# Finding the thickness of a film with (10-10) faces at which MgTe (wurtzite) reaches a target band gap

At which thickness of a film with (10-10) faces does the band gap of MgTe (wurtzite) reach 3.295 eV, within 0.008 eV? I answer this with HSE06@PBE calculations in GPAW. Before these calculations, all structures were relaxed with PBEsol. Available settings: 4, 7.9, 11.9 and 15.8 Å. Calculations at other settings are not possible.

The first run, at 11.9 Å, gives 3.272 eV. The value is below the target. To find the direction, I run a second point at 15.8 Å, which gives 3.249 eV. The last step went the wrong way, so I try 7.9 Å, on the other side. It gives 3.291 eV. It matches the target of 3.295 eV within the tolerance. Search complete.